# The electron affinity of MgZnO2 (P3m1) as a function of the thickness of a film with (11-20) faces

Our aim is an electron affinity of 4.07 eV for MgZnO2 (P3m1), within 0.01 eV, by choosing the thickness of a film with (11-20) faces. We find the right setting through LDA calculations done with GPAW. Before these calculations, the structures were relaxed with a different method, PBEsol. Calculations can be run only at the settings 4.9, 6.5, 8.2 and 9.8 Å.

At 6.5 Å, the first calculation yields 4.01 eV.

This is too low, and a single run does not tell us which way to go, so we make a second run at 4.9 Å. It gives 3.90 eV.

That step moved us away from the target. The next run is therefore at 8.2 Å, on the other side, and gives 4.07 eV.

This value is close enough to the target, so the search is finished.